Calculations with LDA in Quantum ESPRESSO 7.5 are used to find the share of Sn replaced by Si at which SnO2 (rutile) has a lattice parameter c of 2.95 Å, to within 0.03 Å. At settings other than 0, 25, 50, 75 and 100 %, no runs could be done.

Starting at 0 % gives a value of 3.19 Å.

With the first run at the limit of the range and its value too high, only the settings on the far side were left to try. 50 % came next and gave 2.94 Å.

The difference from the target is within the tolerance, and the search was complete after two runs.

An interpolation between the runs gives about 48.0 % as the setting for exactly 2.95 Å.